## Target minimum direct gap of AlN (wurtzite): scan in biaxial strain in the (10-10) plane

Target: minimum direct gap of AlN (wurtzite) equal to 5.080 eV (tolerance 0.008 eV). Varied: biaxial strain in the (10-10) plane. Method: r2SCAN+D3(BJ), the unnamed code. The data set contains runs at -2.4, -1.6, -0.8 and 0 % and at no other settings.

Run 1: 0 %, result 4.963 eV. The search started at an end of the setting range. That run gave a value below the target, so the remaining candidates all lie on one side of it. -0.8 % is next and gives 5.026 eV. Fitting a straight line to the last two results puts the target near -1.49 %. The run at -1.6 %, the closest available setting, gives 5.081 eV. That lies within the tolerance, so no further runs are made.